Setting the density of CuSiO3 (Pmma) by adjusting the biaxial strain in the (001) plane

At which biaxial strain in the (001) plane does the density of CuSiO3 (Pmma) come to 4.053 g/cm³, within 0.004 g/cm³? This is determined here with PET-OMat-S+D3(BJ) calculations carried out in UPET. Only the settings -2.4, -1.6, -0.8 and 0 % are available for the runs.

The initial run is made at 0 % and gives 3.999 g/cm³. So far the value is too low. Since stretching a crystal usually lowers its density, the next setting should lie on the side that corrects this, and −1.6 % was chosen. It gave 4.055 g/cm³. The value now agrees with the target of 4.053 g/cm³ within the tolerance, and the search is complete after two runs.